At what pressure is the mean nearest-neighbour distance of CaSi2 (R-3m) equal to 2.6207 Å, within 0.0020 Å? We answer with r2SCAN runs in the unnamed plane-wave code. Only the settings 0, 1, 2 and 4 GPa can be used for runs.

Start at 2 GPa: the result is 2.6166 Å.

The value is too low. We know that pressure usually brings the atoms closer together, so 1 GPa is the setting to try, and it yields 2.6278 Å. The target 2.6207 Å falls between the results for the adjacent settings 1 GPa and 2 GPa, and neither lies within the tolerance. The closest result is 2.6166 Å, for 2 GPa. A linear estimate gives about 1.6 GPa.